Using GPAW with PBEsol, we calculate the formation energy of one candidate at a time until one of the 11 crystals that contain strontium comes within 0.090 eV/atom of -2.058 eV/atom.

The following table gives the volume per atom for each candidate, as obtained in earlier calculations.

| candidate | structure | volume per atom (Å³) |
|---|---|---|
| Sr2ZrMoO6 | P4/mmm | 13.2 |
| Sr4Cu4Se2SOF4 | I4mm | 16.3 |
| Ba2SrSi6 | P-3m1 | 24.0 |
| SrCeO3 | P3m1 | 15.1 |
| BaSrBi2O6 | Cm | 16.0 |
| SrSc2ZrO6 | P4/mmm | 12.4 |
| Sr2Mn2O5 | Pbam | 12.5 |
| SrCaH4 | Pmc2_1 | 12.8 |
| Sr2ScBiO6 | P4/mmm | 14.0 |
| SrCaTiSnO6 | I-4 | 12.2 |
| SrRu2As2 | I4/mmm | 19.1 |

Earlier results for crystals that contain strontium suggest a trend: a larger volume per atom usually comes with a higher formation energy. The choice of candidates follows this trend.

The first candidate is SrRu2As2, and its formation energy comes out as -0.655 eV/atom. To bring the result down, we pick a crystal with a smaller volume per atom, namely Sr2ZrMoO6 at 13.2 Å³. The calculation gives -2.888 eV/atom. Drawing a straight line through the two latest results, we expect the target at a volume per atom of about 15.4 Å³. We take SrCeO3, at 15.1 Å³, and obtain -3.147 eV/atom. Here the rule of thumb fails: SrCeO3 takes us further from the target. The volume per atom alone does not decide the result, but we continue. To bring the result up, we pick a crystal with a larger volume per atom, namely Sr4Cu4Se2SOF4 at 16.3 Å³. The calculation gives -2.045 eV/atom. This crystal meets the target of -2.058 eV/atom within the tolerance, so it is the one we were looking for. The search took four runs.